## Search among crystals of space group Pm-3m that contain nitrogen for a wanted density of states near the Fermi level

The question was which of 10 crystals of space group Pm-3m that contain nitrogen would give a density of states near the Fermi level of 0.31 states/eV per atom, with a tolerance of 0.02 states/eV per atom. Candidates were calculated one after the other with PBE in VASP. The table below gives the mean nearest-neighbour distance for each candidate, taken from calculations made earlier.

\begin{tabular}{lr}
\hline
candidate & mean nearest-neighbour distance (Å) \\
\hline
Nb3VN4 & 2.18 \\
Sc3HfN4 & 2.26 \\
Mn3ZnN & 2.05 \\
ZnMo3N & 2.22 \\
Co4N & 2.01 \\
Fe3PdN & 2.09 \\
HfCr3N4 & 2.15 \\
Hf3CrN4 & 2.24 \\
Hf3TiN4 & 2.24 \\
Nb3AlN4 & 2.19 \\
\hline
\end{tabular}

For crystals of space group Pm-3m that contain nitrogen, earlier results had shown that the mean nearest-neighbour distance and the density of states near the Fermi level mostly moved in opposite directions, with a larger mean nearest-neighbour distance giving a lower density of states near the Fermi level. We relied on this when choosing.

1. The calculation for the first candidate, Nb3AlN4, gave 0.54 states/eV per atom.
2. Since the value was too high, the next candidate had a larger mean nearest-neighbour distance. This was Hf3CrN4, with a mean nearest-neighbour distance of 2.24 Å, and it gave 0.31 states/eV per atom.

With this result close enough to 0.31 states/eV per atom, the search among the crystals was complete.